This section finds, by r2SCAN calculations in VASP 6.6.1, the shear strain between [0001] and [11-20] at which the band gap of InTlS2 (R-3m) comes within 0.009 eV of 0.699 eV. The crystal structures were relaxed beforehand with PBEsol. Calculations are available only at 0, +2.25, +4.5 and +6.75 %.

Run 1: 0 %, result 0.767 eV. Run 1 was placed at a boundary setting and returned a value above the target. All remaining candidates lie on one side of it. The next run, at +4.5 %, returned 0.719 eV. A straight line through the last two results puts the target near +6.4 %. At +6.75 %, the nearest setting available, the value is 0.676 eV. The target 0.699 eV lies between the results for +4.5 % and +6.75 %, which are adjacent settings. Neither is within the tolerance. Of the two, +4.5 % is closer (0.719 eV). A straight line between them gives about +5.5 % for the target.